At what pressure does the Fermi velocity of TaCo2Ir (P4/mmm) reach 3.31 ×10⁵ m/s, within 0.01 ×10⁵ m/s? Calculations with LDA (VWN) in FLEUR answer this. Before these calculations, each structure had been relaxed with PBEsol. Runs are available only at 0, 5, 10 and 15 GPa.

The first calculation is done at 0 GPa. It gives 3.17 ×10⁵ m/s. The first run sat at the edge of the available settings. It came out too low. Settings on only one side are left to try. The run with 10 GPa gives 3.29 ×10⁵ m/s. Not far enough yet. The next setting is 15 GPa, further in the same direction. It gives 3.35 ×10⁵ m/s. The target of 3.31 ×10⁵ m/s is bracketed by 10 GPa and 15 GPa. These are adjacent settings. Neither result lies within the tolerance. 10 GPa gives the closest value, 3.29 ×10⁵ m/s. On a straight line between the two, the target is reached at about 11.7 GPa.

Runs, in the order performed:

| pressure (GPa) | mean Fermi velocity (×10⁵ m/s) |
|---|---|
| 0 | 3.17 |
| 10 | 3.29 |
| 15 | 3.35 |